# A search through crystals that contain copper for a wanted value of longitudinal speed of sound

Calculations with SevenNet-l3i5 in SevenNet 0.13.0, one candidate at a time, are used to find which of 15 crystals that contain copper has a longitudinal speed of sound of 5.2 km/s, within 0.1 km/s.

The table below lists the candidates with their mean atomic mass, which is already known.

```
candidate     structure  mean atomic mass (u)
CoCuAgIr           P3m1                   106
CoNiCuGe2            Pm                    65
ZrCuP             P-62m                    62
MgCoCu2O4            Cm                    34
CaZrCu2Sn2          R3m                    83
Ga2CuAgTe2S2         C2                    79
CuIr          NiAs type                   128
GaCuHg2S4          Ama2                    83
Cu3Ag2             R-3m                    81
CoCu2Ag             R3m                    73
Al3GaCu4O8         C2/m                    33
Al6CoCu2Ag         P3m1                    46
Al2Co3Cu3          R-3m                    53
ZnCuO2            P-4m2                    40
GaInCu2O5      P6_3/mmc                    44
```

For crystals that contain copper, earlier results suggest that the longitudinal speed of sound tends to be lower when the mean atomic mass is higher. We let this guide the search.

We start with GaCuHg2S4. The calculation gives 3.8 km/s.

Too low. We therefore choose ZnCuO2, whose mean atomic mass is lower (40 u), and find 5.2 km/s.

Since this crystal meets the target, the search is finished after two runs.